Using GPAW and HSE06@PBE, the band gap of 12 crystals of three elements is calculated one candidate at a time until a value of 7.61 eV within 0.20 eV is found. All structures had previously been relaxed using r2SCAN. Each candidate is listed below with its known mean atomic mass.

```
candidate          mean atomic mass (u)
Tl3BiCl6 (Fm-3m)                  103.5
MgCd3S4 (Pm)                       61.2
LuTaO4 (Pc)                        70.0
AlGa2As3 (Cc)                      65.2
ZnRh2O4 (spinel)                   47.9
MgSiO3 (R3c)                       20.1
K2HgO2 (I4/mmm)                    62.2
SrSnO3 (I4/mcm)                    50.9
ZrHfO4 (P2_12_12)                  55.6
TlAg3Se2 (C2/m)                   114.3
YAlO3 (Pnma)                       32.8
SiPb2Se4 (P2_1/c)                 108.3
```

Among crystals of three elements, a higher mean atomic mass has mostly gone with a smaller band gap in earlier results. The choice of candidate is guided by this.

For SrSnO3, the first candidate, a band gap of 3.39 eV is obtained.

With the result too low, MgSiO3 is calculated next, as its mean atomic mass of 20.1 u is lower. The value obtained is 7.55 eV.

The crystal sought is thereby found, and no further candidates are examined.